The search seeks, among 16 crystals that contain cobalt, one with a longitudinal speed of sound of 3.980 km/s to within 0.100 km/s, calculating each candidate in turn with PET-OMat-S in UPET. Earlier calculations give the following mean nearest-neighbour distances for the candidates.

| candidate | structure | mean nearest-neighbour distance (Å) |
|---|---|---|
| HfCoPdSi2 | Cmme | 2.410 |
| Co7Ir | P-6m2 | 2.471 |
| TaNbCo9W | R3m | 2.491 |
| Mn4Co3Pt | P4/mmm | 2.514 |
| Co5Ag6Au | P3m1 | 2.636 |
| TiCo6Si5Ge | P-6m2 | 2.364 |
| Hf3Co4Ni2Si6 | C2/m | 2.364 |
| TiCoAs | half-Heusler | 2.428 |
| Co5AuSn6 | P-3m1 | 2.563 |
| Mn2Fe3Co3 | R-3m | 2.459 |
| Al2Co2Cu3 | R3m | 2.533 |
| NaCoF4 | Cmmm | 1.966 |
| FeCo2Ni | I-4m2 | 2.495 |
| MnCo2Ni4Ru | Pmm2 | 2.520 |
| CoNi2Pt | R-3m | 2.502 |
| Ti2CoNiO6 | R3 | 1.917 |

Earlier results for crystals that contain cobalt show that those with a larger mean nearest-neighbour distance mostly have a lower longitudinal speed of sound, which guides the choice of candidates. The first calculation, of HfCoPdSi2, yields 5.388 km/s. The value is too high. Co5Ag6Au is calculated next, because its mean nearest-neighbour distance of 2.636 Å is larger. The result is 3.939 km/s. It is thus the crystal sought, found after two runs.